## Defect formation energy of lithium vacancies: selection of a candidate

The defect formation energy of 12 lithium vacancies is calculated one candidate after another with PBEsol in the unnamed plane-wave code, until one is within 0.200 eV of 2.965 eV. For each candidate, the outward shift of the neighbours is already known from earlier calculations and is shown in the table.

| candidate | crystal structure | defect | mean outward shift of neighbours (Å) |
|---|---|---|---|
| LiHS | Ama2 | Li vacancy, cell of 47 atoms | -0.25 |
| Li3BiO4 | P2/c | Li vacancy (site 2 of 3), cell of 31 atoms | 0.12 |
| NaLiAsPN4 | I-4 | Li vacancy, cell of 31 atoms | 0.08 |
| Li2TaNbO6 | R3 | Li vacancy (site 1 of 2), cell of 39 atoms | 0.11 |
| LiIn2CuTe4 | I-4 | Li vacancy, +2% biaxial strain in the (001) plane, cell of 31 atoms | -0.20 |
| Li7Mg | P-6m2 | Li vacancy (site 3 of 3), cell of 47 atoms | -0.03 |
| NaLiTaNbO6 | R3 | Li vacancy, cell of 39 atoms | 0.09 |
| Li3PSe2S2 | C2 | Li vacancy (site 1 of 2), cell of 31 atoms | -0.02 |
| Li | bcc | Li vacancy, cell of 53 atoms | -0.20 |
| LiHg3 | P6_3/mmc | Li vacancy, +1.2% biaxial strain in the (0001) plane, cell of 23 atoms | -0.03 |
| Li2VAlO4 | Pmmn | Li vacancy, cell of 31 atoms | 0.08 |
| LiGdSe2 | R-3m | Li vacancy, cell of 27 atoms | 0.06 |

The choice was guided by earlier results for lithium vacancies, in which a larger outward shift of the neighbours mostly comes with a higher defect formation energy. The Li vacancy in NaLiTaNbO6 is calculated first. Its defect formation energy is 5.465 eV. Because the result is too high, the Li vacancy in Li7Mg is calculated next, as its outward shift of the neighbours of -0.03 Å is smaller. It gives 0.739 eV. A straight line through the last two results puts the target at an outward shift of the neighbours of about 0.03 Å. Of the candidates left, the Li vacancy in LiGdSe2 comes nearest, with 0.06 Å, and it gives 2.989 eV. The result matches the target of 2.965 eV, so this is the crystal sought. The search took three runs.